Searching crystals that contain zinc for a target Young's modulus

Among 15 crystals that contain zinc, the aim is to find a crystal with a Young's modulus of 23.61 GPa, within 5.00 GPa. The calculations use SevenNet-0+D3(BJ) in SevenNet and treat one candidate at a time. The following table lists the volume per atom of each candidate, taken from earlier calculations.

```
candidate	structure	volume per atom (Å³)
ZnO	rock salt	9.952
Zn6Te5Se	C2	27.235
SrZnNF	P4/nmm	14.023
ZnCl2	P4_2/nmc	24.278
ZnGa2SiAs4	I-42m	22.255
Mg2Zn3Cd2S7	R3m	21.818
Mg2Zn3Cd2Te7	R3m	31.315
MgZnCo4O8	F-43m	9.539
Zn4Si3GeN8	P1	10.612
ZnCd2HgTe4	Cm	33.044
LaZnSbO	P4/nmm	20.827
ZnIn2Se2S2	Cmm2	25.328
Sr2ZnBiP	P2_1/m	30.286
ZnBe2Cd3Se6	P1	23.169
ZnCd2O3	Cmc2_1	14.973
```

Since earlier results for crystals that contain zinc show that those with a larger volume per atom mostly have a lower Young's modulus, the volume per atom of each candidate offered a guide to where its Young's modulus would lie.

The first result is that of Sr2ZnBiP: 35.25 GPa.

This is too high, so a crystal with a larger volume per atom is next: Mg2Zn3Cd2Te7, whose volume per atom is 31.315 Å³. It gives 32.33 GPa.

The result is too high. Turning to a larger volume per atom, the next candidate is ZnCd2HgTe4 (33.044 Å³), which gives 24.49 GPa.

The crystal therefore meets the condition, and no further candidates need to be checked.